Biaxial strain in the (100) plane and the minimum direct gap of YB3O6 (Ibam): locating a target value

Find the biaxial strain in the (100) plane for which the minimum direct gap of YB3O6 (Ibam) equals 5.915 eV, within 0.020 eV. The calculations use r2SCAN+SOC and run in the unnamed plane-wave code. The allowed settings are -2.4, -1.2, 0, +1.2 and +2.4 %. We cannot run a calculation at any other setting.

We start at 0 %. The result is 5.867 eV. The value is below the target. We do not yet know the direction. A second run at -2.4 % gives 6.032 eV. Fit a straight line to the last two points. The target falls at about -0.7 %. So the next run is at -1.2 %. It gives 5.946 eV. No setting meets the tolerance. The target 5.915 eV falls between the results for -1.2 % and 0 %, which are neighbouring settings. The closer of the two is -1.2 %. It gives 5.946 eV. A linear estimate puts the target at about -0.7 %.